## Adjustment of share of Rh replaced by Pt to obtain a prescribed mean nearest-neighbour distance for Rh (fcc)

It is to be determined at which share of Rh replaced by Pt the mean nearest-neighbour distance of Rh (fcc) reaches 2.67 Å, within 0.01 Å. This is answered by calculations with PBEsol in VASP. Only the settings 0, 37.5, 62.5, 75 and 100 % are available for runs.

At 75 %, a value of 2.75 Å is obtained in the first run. The value obtained so far lies above the target. To determine the direction in which to proceed, a run at 37.5 % is added, and 2.71 Å is obtained.

To continue the change that moved the value toward the target, the next run is placed at 0 %. The result is 2.67 Å. With this result inside the tolerance, the search is complete after three runs.